Which share of Cd replaced by Zn gives BaCd (CsCl type) the right longitudinal speed of sound

At which share of Cd replaced by Zn does BaCd (CsCl type) reach a longitudinal speed of sound of 2.647 km/s, within 0.010 km/s? We answer that by running PET-OMAD-S calculations in UPET. We can only run it at 0, 33.3, 66.7 and 100 %, so those are the settings to pick from.

First try: 100 %, which gives 2.884 km/s. Here the first run already used the outermost setting and landed too high. With only one side left to try, we take 33.3 %, and the result is 2.704 km/s. The linear estimate from the last two runs puts the target at about 12 %. At 0 %, the nearest option, we get 2.649 km/s. At 0 % the result is 2.649 km/s, within range of 2.647 km/s. We're done after three runs.